This search examines 10 aluminium-doped crystals for a maximum gap near the Fermi level of 0.5 eV, with a tolerance of 0.1 eV. Each candidate is calculated individually with r2SCAN+rVV10, using the unnamed plane-wave code.

The candidates and their distance to the site's neighbours, as known from earlier calculations, are given in the table below.

```
candidate  crystal structure                      defect  mean distance to neighbours (Å)
Ta2NiO6             P4_2/mnm  Al-doped, cell of 36 atoms                            1.950
Y2CN2O2             P6_3/mmc  Al-doped, cell of 42 atoms                            1.693
BaZr2SnO6               Pmm2  Al-doped, cell of 40 atoms                            1.830
CuIrGeS4                Imma  Al-doped, cell of 28 atoms                            2.391
Li2GeO3               Cmc2_1  Al-doped, cell of 36 atoms                            1.754
BN               zinc blende  Al-doped, cell of 54 atoms                            1.744
Ca2Ga2O5                Ima2  Al-doped, cell of 36 atoms                            1.931
Si2Ge3Sn                  Cm  Al-doped, cell of 36 atoms                            2.483
Mg2Si           antifluorite  Al-doped, cell of 48 atoms                            2.631
GaS                 P6_3/mmc  Al-doped, cell of 32 atoms                            2.338
```

For aluminium-doped crystals, earlier results indicate that the maximum gap near the Fermi level is mostly smaller where the distance to the site's neighbours is larger. This trend is used to choose the next candidate. Starting with Al-doped Ca2Ga2O5, one obtains a maximum gap near the Fermi level of 3.2 eV. As the result exceeds the target, the next candidate should have a larger distance to the site's neighbours. Al-doped Si2Ge3Sn, at 2.483 Å, is chosen and yields 0.5 eV. It is thus the crystal that was sought, and the search ends here.